Finding a target ionisation energy among films with (11-20) faces

Among 9 films with (11-20) faces, one is sought with an ionisation energy of 5.788 eV, within 0.040 eV. Since each ionisation energy must be calculated with HSEsol in VASP 6.6.1, the candidates are taken one by one. The geometries entering these calculations come from an earlier relaxation with r2SCAN.

The band gap of each candidate is known from earlier calculations and is listed in the following table.

```
candidate,crystal structure,film,band gap (eV)
AlGaSbAs(11-20),R3m,4.2 Å,2.2
MgCdS2(11-20),R3m,6.1 Å,3.4
InN(11-20),wurtzite,7.1 Å,1.2
GeSnTeSe(11-20),R3m,4.2 Å,1.4
InCdSbS(11-20),R3m,8.8 Å,1.8
RbPb2AsBr2(11-20),P-6m2,8.6 Å,1.2
Si3Sn(11-20),P3m1,"4.0 Å, H-capped",3.4
ZnSiN2(11-20),P3m1,9.1 Å,2.3
Si2Ge2SnC(11-20),P3m1,7.6 Å,0.4
```

The choice is guided by earlier results for films with (11-20) faces, which show that those with a larger band gap mostly have a higher ionisation energy.

1. The calculation for Si3Sn(11-20), the first candidate, yields 5.965 eV.
2. This is too high, so a crystal with a smaller band gap is chosen next: AlGaSbAs(11-20), with a band gap of 2.2 eV. It gives 5.693 eV.
3. A straight line through the last two results puts the target at a band gap of about 2.6 eV. Of the remaining candidates, ZnSiN2(11-20) comes nearest (2.3 eV), and it gives 5.897 eV.

The search is therefore concluded without a crystal that meets the target of 5.788 eV. On the evidence collected and by the search rule, the band gap of the wanted crystal should lie between 2.2 eV and 2.3 eV. No candidate that has not yet been computed lies in this range. Of the crystals examined, AlGaSbAs(11-20) came closest, with 5.693 eV.